## Lattice parameter c of GaN (wurtzite) as a function of share of N replaced by As

The lattice parameter c of GaN (wurtzite) depends on the share of N replaced by As. The setting at which it reaches 6.6187 Å, within 0.0700 Å, is located here by calculations with PBEsol in VASP. It should be understood that results can be obtained solely at 0, 33.3, 50, 83.3 and 100 %.

The first run, at 0 %, gives 5.1836 Å. The first run used a setting at one end of the available range, and its result was too low. Only settings on one side therefore remain, and the next run uses 33.3 %, which gives 5.5909 Å. Proceeding further in the same direction, the next run is made at 50 %. It gives 5.8327 Å. Although the change moved toward the target, it fell short, so the search proceeds further, to 100 %. The result there is 6.5802 Å. This result agrees with the target of 6.6187 Å within the tolerance, and the search ends after four runs.

The runs described above are listed below in the order in which they were carried out.

```
share replaced (%)   c (Å)
0                   5.1836
33.3                5.5909
50                  5.8327
100                 6.5802
```